# KLaO2 (R-3m): setting the minimum optical phonon frequency by means of biaxial strain in the (10-10) plane

The question addressed here is which biaxial strain in the (10-10) plane gives KLaO2 (R-3m) a minimum optical phonon frequency of 71 cm⁻¹, with a tolerance of 1 cm⁻¹. The answer is obtained from LDA calculations in VASP 6.6.1. Runs can be carried out at 0, +1.2, +2.4 and +3.6 % only.

A first calculation is carried out at +2.4 %. It gives 79 cm⁻¹.

As the value is too high and its dependence on the setting is not yet known, the next run is made at +3.6 %, with the result 72 cm⁻¹. The deviation from 71 cm⁻¹ is within the tolerance. The search is therefore complete after two runs.